At which biaxial strain in the (001) plane the Fermi velocity of Al2PtRh (P4/mmm) reaches 4.676 ×10⁵ m/s, within 0.040 ×10⁵ m/s, is determined below by a series of PW91 calculations in GPAW 26.7.0. The available runs are restricted to the settings -2.25, -1.5, -0.75 and 0 %.

The first run, at 0 %, gives 5.808 ×10⁵ m/s. Because the initial run was made at the extreme setting and its value was too high, the search could continue in one direction only. At −0.75 % the value is 5.446 ×10⁵ m/s. A straight line through the last two runs reaches the target at about −2.35 %. The nearest available setting is −2.25 %, which gives 4.648 ×10⁵ m/s. At −2.25 % the result is 4.648 ×10⁵ m/s, which meets the target of 4.676 ×10⁵ m/s. The search took three runs.

All calculations are collected in the following table, in order of execution.

| strain (%) | mean Fermi velocity (×10⁵ m/s) |
|---|---|
| 0 | 5.808 |
| −0.75 | 5.446 |
| −2.25 | 4.648 |